Exercise: at which biaxial strain in the (11-20) plane does the density of FeNi3 (R-3m) reach 9.00 g/cm³, within 0.01 g/cm³? Calculations with PBEsol in VASP answer this. The available settings are limited to -0.5, 0, +0.5 and +1 %.

A first run at 0 % yields 9.12 g/cm³. With the value too high and given that stretching a crystal usually lowers its density, the search moves to +0.5 %. Result: 9.06 g/cm³. Drawing a straight line through the last two points puts the target near +1.00 %. We run the nearest setting, +1 %, and get 9.00 g/cm³. This lies within the tolerance, so the search ends after three runs.